### Tuning the band gap of InP (wurtzite) by thickness of a film with (10-10) faces

At which thickness of a film with (10-10) faces does the band gap of InP (wurtzite) reach 1.71 eV, within 0.04 eV? PBE calculations in VASP answer this. The answer is limited to the computed settings, which are 3.6, 7.3, 10.9 and 14.5 Å.

At 14.5 Å, the starting point, the result is 0.85 eV.

A value below the target at the end of the range leaves only one direction open. The run with 7.3 Å comes next and gives 1.17 eV.

Since the last step fell short in the right direction, the search moves on to 3.6 Å. The result is 1.69 eV.

The result meets the target of 1.71 eV within the tolerance. The search is complete.